**Band gap among crystals of space group Immm**

The search looks among 13 crystals of space group Immm for one with a band gap of 1.4 eV ± 0.1 eV. Candidates are calculated one by one with PBEsol in ABINIT.

Earlier calculations give the formation energy of each candidate, listed below.

<table>
<tr><th>candidate</th><th>formation energy (eV/atom)</th></tr>
<tr><td>Ta2CrC3</td><td>−0.37</td></tr>
<tr><td>Y2In3N5</td><td>−0.66</td></tr>
<tr><td>TaVSi2</td><td>−0.32</td></tr>
<tr><td>SiGeSn2O8</td><td>−1.89</td></tr>
<tr><td>TiSi2SnO8</td><td>−2.50</td></tr>
<tr><td>Ca2MgS3</td><td>−1.95</td></tr>
<tr><td>Ca2MgO3</td><td>−2.88</td></tr>
<tr><td>TiTaSi2</td><td>−0.48</td></tr>
<tr><td>TaPd2</td><td>−0.48</td></tr>
<tr><td>TaNbSi2</td><td>−0.35</td></tr>
<tr><td>Hf3TiO8</td><td>−3.45</td></tr>
<tr><td>WSn3O8</td><td>−1.72</td></tr>
<tr><td>Ca2MgSe3</td><td>−1.76</td></tr>
</table>

For crystals of space group Immm, earlier results indicate that the band gap is mostly smaller where the formation energy is higher. The choice of candidates follows this trend. We start with TiSi2SnO8: 1.9 eV. That is too high, so a crystal with a higher formation energy comes next: Ca2MgS3, with a formation energy of −1.95 eV/atom. It gives 2.4 eV. Against expectation, Ca2MgS3 moves the result away from the target. The formation energy is therefore not the only factor, and further candidates follow. Since the value is above the target, the next candidate has a higher formation energy: WSn3O8 at −1.72 eV/atom, giving 0.0 eV. A straight line through the last two results puts the target at a formation energy of about −1.85 eV/atom. Of the remaining crystals, SiGeSn2O8 comes nearest (−1.89 eV/atom) and gives 1.4 eV. This is the crystal the search was looking for.